The aim of this series of runs is to find the strain along [11-20] under uniaxial stress at which the transverse strain of SiGe2 (P3m1) reaches −0.161 %, within 0.030 %. Each run is an r2SCAN calculation in VASP. Calculations in this data set can be run only at -2, -1, +1 and +2 %, and no intermediate settings are available.

The initial run is made at −2 % and gives 0.328 %. The result up to here was too high. Given that a crystal that is stretched in one direction usually shrinks across it, the appropriate next setting was −1 %, and it gave 0.158 %. According to a linear estimate based on the last two runs, the target is reached at about +0.9 %. The nearest available setting is +1 %, where the result is −0.171 %. This meets the target of −0.161 % within the tolerance, and the search stopped after three runs in total.